Finding the share of Hf replaced by Zr that gives HfS2 (CdI2 type) a target band gap

We search for the share of Hf replaced by Zr at which the band gap of HfS2 (CdI2 type) reaches 0.848 eV within 0.008 eV, computing each run with rVV10 in the unnamed code. Runs are possible only at 0, 25, 50, 75 and 100 %, and the search therefore stays within this set.

Starting at 0 %, we find 0.978 eV. An extreme setting opens the search, and its result exceeds the target. The remaining candidates therefore all lie on one side. The protocol now runs 25 % and records 0.902 eV. A straight line through the last two runs reaches the target at about 43 %. The nearest available setting is 50 %, and it gives 0.853 eV. This lies within the tolerance, and the search ends after three runs.